Using VASP 6.6.1 with HSEsol, minimum direct gap is calculated candidate by candidate to find which of 11 crystals of space group Cmmm reaches 5.2 eV within 0.1 eV. Geometry relaxation had been carried out with PBE before these calculations. Below, the candidates are listed with their known mean atomic mass.

```
candidate  mean atomic mass (u)
Y2ScTaO7                   46.9
Sc3InN4                    38.2
ScNbN2O                    36.4
ZrSiO4                     30.6
ZrSnO4                     45.7
Cs4HBr2F                   88.9
NaLaZr2O6                  44.0
TiSnO4                     38.4
GeSnO4                     42.6
ZrHfO4                     55.6
NaLaHf2O6                  61.5
```

Within crystals of space group Cmmm, previous results link a higher mean atomic mass mostly to a larger minimum direct gap. The next candidate is chosen with this in mind.

The first candidate, NaLaZr2O6, gives a minimum direct gap of 4.4 eV.

A higher mean atomic mass is needed, and ZrHfO4 (55.6 u) is calculated next, returning 5.2 eV.

After two runs, ZrHfO4 is found to give 5.2 eV, which meets the target.